PET-OMat-S calculations in UPET 0.3.1, done one candidate at a time, are used to find which of 11 crystals of space group P-4m2 that contain antimony has a Young's modulus within 2.00 GPa of 29.02 GPa. For each candidate, the mean nearest-neighbour distance is available from earlier calculations:

```
candidate	mean nearest-neighbour distance (Å)
GaAlSb2	2.6947
La2CuRuSb4	2.9461
Al2SbP	2.4935
TiAl2GaSb4	2.7036
V2AgSb3	2.8033
Ga2In4Sb3As3	2.6683
Ca2SnPb3Sb2	3.4408
In2SbP	2.6845
Ga2SbP	2.4976
B2SbP	2.0817
Al3Sb2As	2.6057
```

Earlier results for crystals of space group P-4m2 that contain antimony show that those with a larger mean nearest-neighbour distance mostly have a lower Young's modulus, and we use this to guide the choice.

We start with Ga2In4Sb3As3, which gives 58.66 GPa. Since the result is above the target, the next candidate should have a larger mean nearest-neighbour distance. We choose V2AgSb3 (2.8033 Å), which gives 101.79 GPa. The result for V2AgSb3 moved away from the target, against the rule of thumb, so the mean nearest-neighbour distance is not the only factor. We continue the search. Because the last result is too high, the next choice is Ca2SnPb3Sb2, a crystal with a larger mean nearest-neighbour distance (3.4408 Å). It gives 30.21 GPa. This crystal therefore meets the target of 29.02 GPa, and the search is complete.